# Screening crystals of space group R3m by minimum optical phonon frequency

Calculations with PBEsol in GPAW 26.7.0 are run on one candidate at a time to find which of 12 crystals of space group R3m has a minimum optical phonon frequency of 128 cm⁻¹, within 4 cm⁻¹.

Values of the mean nearest-neighbour distance for all candidates, taken from earlier calculations, appear in the following table.

| candidate | mean nearest-neighbour distance (Å) |
|---|---|
| Cd2SeS | 2.55 |
| Si3Pb | 2.43 |
| ZrSiC2 | 1.97 |
| Zn2TeS | 2.40 |
| VInC2 | 1.94 |
| GaBAs2 | 2.18 |
| Al2Ga2InAs5 | 2.47 |
| In2CS | 2.27 |
| InBAsP | 2.14 |
| V2GeC | 2.17 |
| MgZnSeS | 2.38 |
| Mg2SbCl | 2.63 |

Among crystals of space group R3m, earlier results indicate that a larger mean nearest-neighbour distance mostly goes with a lower minimum optical phonon frequency, so the search was steered by the mean nearest-neighbour distance of each candidate.

For Al2Ga2InAs5, the first crystal tried, the result is 38 cm⁻¹. The result is too low. A crystal with a smaller mean nearest-neighbour distance is chosen next, namely VInC2, with 1.94 Å, and the calculation gives 132 cm⁻¹. This crystal is therefore the one the search was looking for, found after two runs.